To find the share of Hg replaced by Zn at which Cd4Hg2Se5S (Cm) has a lattice parameter b of 8.061 Å, within 0.010 Å, a series of Stillinger-Weber calculations was run in LAMMPS 22 Jul 2025. Only the settings 0, 25, 50, 75 and 100 % were available for the runs.

We start at 75 %, where the calculation yields 8.013 Å. As the result is too low and the direction of change is not yet known, we try 25 % next and obtain 8.109 Å. A straight line through the last two runs reaches the target at about 50 %. The nearest available setting is 50 %, which gives 8.057 Å. That value is close enough to the target of 8.061 Å, and no further runs are needed.